To identify which of 11 crystals with the rock-salt structure reaches a transverse speed of sound of 4.052 km/s within 0.090 km/s, the transverse speed of sound is calculated candidate by candidate with MACE-MPA-0 as implemented in MACE.

The mean atomic mass is already known for each candidate and is listed in the following table.

| candidate | mean atomic mass (u) |
|---|---|
| YP | 60 |
| ScP | 38 |
| TiP | 39 |
| HfC | 95 |
| GaAs | 72 |
| TiB | 29 |
| AuS | 115 |
| LaP | 85 |
| TaC | 96 |
| LuS | 104 |
| HfN | 96 |

Among crystals with the rock-salt structure, a higher mean atomic mass has been found in earlier results to go mostly with a lower transverse speed of sound, and the selection was guided accordingly.

For TaC, the first crystal calculated, the transverse speed of sound comes out as 3.860 km/s.

The result lies below the target. Accordingly, HfC, whose mean atomic mass of 95 u is lower, is calculated next and gives 4.037 km/s.

This crystal meets the target within the tolerance and is thus the one being looked for.